The task is to pick from 10 crystals of three elements the one whose band gap is 0.8 eV, to within 0.1 eV. Each candidate in turn is calculated with r2SCAN, using the unnamed plane-wave code. The shortest interatomic distance of every candidate is known from earlier calculations. The table lists them.

\begin{tabular}{lrr}
\hline
candidate & structure & shortest distance (Å) \\
\hline
Tl3VSe4 & I-43m & 2.28 \\
BiVO4 & I4\_1/a & 1.72 \\
Cs2PtH6 & Fm-3m & 1.64 \\
CdGeAs2 & chalcopyrite & 2.45 \\
RbGeF3 & cubic perovskite & 2.21 \\
Sr3BiN & Pm-3m & 2.61 \\
BiSeBr & Pnma & 2.73 \\
LiNbSe2 & P6\_3/mmc & 2.62 \\
ZnSiP2 & chalcopyrite & 2.26 \\
PbTiO3 & P4mm & 1.74 \\
\hline
\end{tabular}

In crystals of three elements, a larger shortest interatomic distance tends to come with a smaller band gap. Earlier results show this, and it steers the next pick. First comes Cs2PtH6, with a result of 4.2 eV. The result exceeds the target, so a larger shortest interatomic distance is needed. LiNbSe2 has 2.62 Å and gives 0.7 eV. The target was 0.8 eV, and this crystal meets it. We stop after two runs.